The goal is the shear strain between [100] and [010] at which WMo3N4 (C2/m) has a mean nearest-neighbour distance of 2.1657 Å, to within 0.0020 Å. Runs use PBE in the unnamed plane-wave code. The calculations can be run at 0, +2.25, +4.5 and +6.75 % and at no other settings.

The first run, at 0 %, gives 2.1725 Å.

+2.25 % is tried next and gives 2.1601 Å. It was the only direction left, because the first run used an extreme setting and its value was too high.

The closest result is 2.1601 Å for +2.25 %, which is still outside the tolerance. Its neighbour setting gives a result on the other side of 2.1657 Å, so the target lies between 0 % and +2.25 %. A straight line through both results crosses the target at about +1.2 %.